The task is to find the biaxial strain in the (0001) plane at which Nb5Al2C3 (R-3m) has a volume per atom of 14.008 Å³, allowing a deviation of 0.020 Å³. To do so, we perform calculations with PBEsol in VASP. Only the settings 0, +0.75, +1.5 and +2.25 % are available for the calculations.

We begin at 0 % and obtain 13.636 Å³.

Our result is too low, and we use what is known to decide the next step. As stretching a crystal usually gives it more volume, the appropriate setting is +0.75 %. With it we obtain 13.762 Å³.

The last two runs define a straight line, which crosses the target at approximately +2.21 %. At the nearest available setting, +2.25 %, we obtain 13.998 Å³.

With this result the target is met within the tolerance. In total the search required three runs.

The following table summarizes the runs discussed so far, arranged in the sequence in which they were performed.

```
strain (%)  volume per atom (Å³)
0                         13.636
0.75                      13.762
2.25                      13.998
```